At which biaxial strain in the (0001) plane does the band gap of AlP (wurtzite) reach 2.322 eV, within 0.008 eV? Calculations with r2SCAN in VASP 6.6.1 answer this. The possible settings are -1, 0, +1 and +2 %. Values between them were not calculated.

A first calculation at 0 % yields 2.303 eV.
This lies below the target. To find the direction, a run at −1 % follows. It yields 2.324 eV.
This is within the tolerance, and the search ended.
Interpolation between the runs gives exactly 2.322 eV at about −0.90 %.